HSE06@PBE calculations in GPAW are used to find the biaxial strain in the (001) plane at which Si2Ge3Sn (Cc) has a minimum direct gap of 1.383 eV, to within 0.030 eV. The crystal structures had been relaxed with r2SCAN before these calculations. Calculations can be done at -1.5, -0.75, 0, +0.75 and +1.5 % only.

First run at 0 %: 1.106 eV. Too low. One run does not show which way to go, so a second run is made at -0.75 %: 1.269 eV. A straight line through the last two runs reaches the target at about -1.27 %. Nearest available setting: -1.5 %, giving 1.375 eV. This is within the tolerance, so the search ends.